## Searching crystals that contain germanium for a chosen effective hole mass

We have 12 crystals that contain germanium and want one with an effective hole mass of 0.18 mₑ, give or take 0.04 mₑ. Each candidate gets its own r2SCAN+rVV10 calculation in VASP 6.6.1. The table below shows the minimum direct gap of every candidate, taken from earlier calculations.

| candidate | minimum direct gap (eV) |
|---|---|
| Ge3Te2Se (P3m1) | 0.7 |
| GeSb2Te4 (R-3m) | 0.4 |
| GeBiSbTe4 (C2/m) | 0.6 |
| GeSnSeS (P2_1/m) | 1.1 |
| ScGe2SbSe5 (P3m1) | 0.8 |
| Ge4TeSe3 (P2_1/m) | 0.9 |
| Ge2Sb2Se5 (P-3m1) | 0.3 |
| Zn2GeSn3O6 (P4mm) | 1.7 |
| ScGe2SbS5 (P3m1) | 0.9 |
| GeSb2Te2Se2 (R3m) | 0.7 |
| ScGeBi3S7 (P3m1) | 1.2 |
| ScGe2SbTe5 (P3m1) | 0.4 |

In earlier results for crystals that contain germanium, candidates whose minimum direct gap is larger mostly have an effective hole mass that is larger. This guides which one the search tries.

The search starts with GeSnSeS. Its effective hole mass is 0.33 mₑ.

That is too high, so we pick a crystal with a smaller minimum direct gap: Ge4TeSe3, with 0.9 eV. It gives 0.46 mₑ.

Here the rule of thumb fails: Ge4TeSe3 lands further from the target, and the minimum direct gap proves only a rough guide. The search continues. To bring the value down, we try Ge3Te2Se, with a minimum direct gap of 0.7 eV, which is smaller. It returns 0.21 mₑ.

The result meets the target of 0.18 mₑ, so this crystal is the answer.